The density of HfSnO4 (P4/mmm) should come to 9.550 g/cm³, give or take 0.020 g/cm³. We vary the pressure and compute the density with r2SCAN in VASP 6.6.1. Calculations exist for 0, 4, 8 and 12 GPa and for no other settings.

At 0 GPa, the first run gives 9.260 g/cm³. The current value is too low, and pressure raises the density. We therefore try 8 GPa and get 9.540 g/cm³. That is close enough to 9.550 g/cm³. The search stops after two runs.